Our candidates are 15 crystals of space group P-4m2. The goal is a bulk modulus of 188.0 GPa, within 7.0 GPa. Each calculation uses r2SCAN in the unnamed code and covers one crystal.

From earlier calculations, each candidate has a known volume per atom. The table collects them.

| candidate | volume per atom (Å³) |
|---|---|
| GePb4C3 | 21.8 |
| AgInTe2 | 34.0 |
| NbV5Ni2 | 13.1 |
| Al3CuP2Se2 | 21.1 |
| MgCdTe2 | 34.5 |
| MgZnO2 | 11.8 |
| NiCuO2 | 10.2 |
| Cd2SeO | 21.2 |
| Al2AsP | 21.7 |
| La2O3 | 18.7 |
| GaIn3Sb2As2 | 30.3 |
| Si3Sn | 23.4 |
| Ga3AlAs4 | 22.8 |
| TaW7 | 16.4 |
| Li2Zn2AsP | 16.3 |

Earlier results give us a rule of thumb for crystals of space group P-4m2. When the volume per atom is larger, the bulk modulus is mostly lower. This guides which candidate we try.

The first candidate is Cd2SeO. Its bulk modulus comes out as 72.1 GPa.

That is too low. So next we pick a crystal with a smaller volume per atom: NiCuO2, at 10.2 Å³. It gives 188.1 GPa.

The search is over after two runs: this crystal is the one we were looking for.